Which biaxial strain in the (001) plane gives Ga2InP3 (Imm2) an in-plane stress of -1.108 GPa within 0.200 GPa? Runs with PBEsol in VASP answer this. The available settings are limited to -2, -1, +1 and +2 %.

Starting at +2 %, the result is 2.248 GPa.
The result is too high, and more stretching needs more tensile stress. The search therefore continues with -1 %, giving -1.245 GPa.
That matches -1.108 GPa within tolerance, and the search stops here, after two runs.
Interpolation between runs puts exactly -1.108 GPa at about -0.88 %.